The task is to find the pressure that gives GaInSb2 (R3m) a maximum zone-centre phonon frequency without LO shift of 217.2 cm⁻¹ within 1.0 cm⁻¹. Each run is an LDA calculation in SIESTA. We can run the calculations at 0, 1, 2 and 4 GPa and at no other setting.

A first calculation at 1 GPa returns 221.7 cm⁻¹. That is too high, and one run does not show which way to go, so the second run is at 2 GPa. It gives 226.6 cm⁻¹.

Linearly, the last two runs point to about 0.1 GPa. The nearest setting is 0 GPa, and the calculation there gives 216.7 cm⁻¹. That meets the target within the tolerance, and the search ends there.